Among 11 crystals of space group R3m that contain iodine, I wanted one with a density of 3.436 g/cm³, to within 0.200 g/cm³. The density was calculated with LDA in SIESTA for one candidate at a time.

Known mean atomic mass of the candidates:

\begin{tabular}{lr}
\hline
candidate & mean atomic mass (u) \\
\hline
Mg2AsI & 62.6 \\
Zn2AsI & 83.1 \\
SnBi2P2I2 & 121.8 \\
CuI & 95.2 \\
AuBiPI & 141.0 \\
Hg2AsI & 150.8 \\
MoAsI & 99.3 \\
ScAuIN & 95.7 \\
AgBiPI & 118.7 \\
Na3LiICl3 & 38.6 \\
InAuIN & 113.2 \\
\hline
\end{tabular}

For crystals of space group R3m that contain iodine, earlier results point to a pattern: a higher mean atomic mass usually comes with a higher density. That is what I went by here.

1. I started with AgBiPI, which gives 7.792 g/cm³.
2. Above the target, so I went to a lower mean atomic mass. Na3LiICl3 (38.6 u) gives 2.942 g/cm³.
3. Since the result is below the target, I picked Mg2AsI, with a higher mean atomic mass of 62.6 u. Its result is 3.415 g/cm³.

The result for Mg2AsI is 3.415 g/cm³, close enough to 3.436 g/cm³. Done after three runs.